The question is at which biaxial strain in the (001) plane the volume per atom of FeF3 (ReO3 type) reaches 14.31 Å³, within 0.04 Å³. Calculations with PBEsol in Quantum ESPRESSO answer it. Runs are possible only at the following settings: -0.8, 0, +0.8 and +1.6 %.

The first setting is 0 %. It yields 14.39 Å³. Status: the value is too high. Known relation: stretching a crystal usually gives it more volume. Next setting: −0.8 %. Result: 14.19 Å³. The settings −0.8 % and 0 % are neighbours in the range. The target of 14.31 Å³ lies between their results. Neither result is within the tolerance. The closer one is 0 %, with 14.39 Å³. A straight line between the two results reaches the target at about −0.32 %.